We look for a minimum direct gap of 4.640 eV, within 0.200 eV, among 13 crystals that contain magnesium, calculating one candidate at a time with GLLB-SC in GPAW. Before these calculations, the structures had been relaxed with a different method, PBEsol.

This table lists the known mean atomic mass of each candidate.

| candidate | structure | mean atomic mass (u) |
|---|---|---|
| MgZn7O8 | P3m1 | 38 |
| MgZn3S4 | P3m1 | 44 |
| MgCdTe2 | R3m | 98 |
| Mg3P2 | Pn-3m | 27 |
| MgSe | wurtzite | 52 |
| MgZn2SeS2 | Imm2 | 50 |
| MgZn5Te6 | P3m1 | 93 |
| Mg2Cd4Te5Se | Pmm2 | 101 |
| LiMgN | half-Heusler | 15 |
| MgCd3Se2S2 | Cm | 73 |
| Mg3ZnF8 | Pmmm | 24 |
| Mg2AlTlCl8 | Cmmm | 47 |
| MgCdSeS | P3m1 | 62 |

Earlier results show a rule for crystals that contain magnesium: if the mean atomic mass is higher, the minimum direct gap is mostly smaller. The choice follows this rule.

The calculation for Mg2Cd4Te5Se, the first candidate, gives 2.139 eV. That is too low, so the next crystal should have a lower mean atomic mass: MgCd3Se2S2, with 73 u. It gives 2.281 eV. Since the value is too low, the next candidate has a lower mean atomic mass: MgZn3S4 with 44 u, giving 4.026 eV. A linear estimate from the last two results points to a mean atomic mass near 34 u. The closest remaining candidate is MgZn7O8, at 38 u, which gives 2.578 eV. MgZn7O8 does not follow the rule of thumb, since its result is further from the target. So mean atomic mass is only a rough guide, and the search continues. Since the value is too low, the next candidate has a lower mean atomic mass: LiMgN with 15 u, giving 4.609 eV. That is close enough to the target of 4.640 eV, so this crystal is the answer.